For Ca4Bi2O (I4/mmm), the share of Bi replaced by As giving an effective hole mass of 0.286 mₑ, to within 0.010 mₑ, was sought through a series of calculations with EV93 in VASP 6.6.1. The geometries used here came from an earlier relaxation with r2SCAN. The runs were restricted to the following settings: 0, 25, 50, 75 and 100 %.

The run at 100 % came first and gave 0.387 mₑ.

At the outermost setting, the first run had returned a value above the target. The search continued on the one remaining side with 75 %, which gave 0.331 mₑ.

From the last two runs, a linear estimate placed the target at roughly 55 %. The nearest setting available was 50 %, which gave 0.260 mₑ.

The results for the neighbouring settings 50 % and 75 % lay on either side of 0.286 mₑ, and both were outside the tolerance. The closest was 0.260 mₑ, obtained with 50 %. Interpolating linearly between the two results gave about 59 % for the target.